**Finding the biaxial strain in the (0001) plane that gives Si11Sn (P3m1) a chosen density**

At which biaxial strain in the (0001) plane does the density of Si11Sn (P3m1) reach 2.86 g/cm³, within 0.01 g/cm³? r2SCAN calculations in VASP answer this. Only -2.25, -1.5, -0.75 and 0 % are available as settings for the runs.

The search begins at −2.25 %, which gives 2.90 g/cm³. The current result is too high. We use the fact that stretching a crystal usually lowers its density and choose −0.75 % as the next setting. This run gives 2.83 g/cm³.

The linear estimate from the last two runs points to about −1.39 %. We run at −1.5 %, the closest available setting, and obtain 2.87 g/cm³. This meets the target: at −1.5 %, the value is 2.87 g/cm³, close enough to 2.86 g/cm³ after three runs.